The question is which pressure gives Si5SnC6 (C2) a lattice parameter b of 4.4090 Å, within a tolerance of 0.0060 Å. Each step is a calculation with r2SCAN, carried out in VASP. Because runs can only be performed at 0, 5, 10, 15 and 20 GPa, the question comes down to choosing among these settings.

A first calculation at 0 GPa yields 4.4713 Å. It is known that pressure usually shortens the lattice parameters. Since the value found so far is too high, the search shifts accordingly to 10 GPa, where the result is 4.4067 Å. That is within the tolerance, so the search ends there, after two runs. Interpolation suggests that precisely 4.4090 Å corresponds to a setting of about 9.64 GPa.